The task is to determine the biaxial strain in the (001) plane that brings the mean nearest-neighbour distance of Si7C (P-43m) to 2.1059 Å ± 0.0020 Å, by calculations with r2SCAN in GPAW. The accessible settings are limited to -4.5, -3, -1.5 and 0 %.

A first calculation at 0 % yields 2.1341 Å.
The value so far is too high. Since stretching a crystal usually moves its atoms apart, the next setting is -1.5 %. It gives 2.1193 Å.
A linear estimate from the last two results puts the target near -2.9 %. The closest setting available, -3 %, gives 2.1047 Å.
This is within the tolerance, and the search ends.